Task: find the biaxial strain in the (0001) plane at which the density of states near the Fermi level of Co3Ir (P-6m2) reaches 1.23 states/eV per atom, within 0.01 states/eV per atom. Calculations with WC in GPAW 26.7.0 answer this. Before the calculations, each structure was relaxed with PBEsol. Permitted settings for the runs are -2, -1, 0, +1 and +2 %. Intermediate values are not available.

Run 1 is at 0 %: 1.27 states/eV per atom.

The value is above target. To find the direction, the next run is at -1 %: 1.25 states/eV per atom.

A straight line through the last two runs reaches the target near -2.0 %. The nearest available setting, -2 %, gives 1.23 states/eV per atom.

This is close enough to 1.23 states/eV per atom. The search is complete.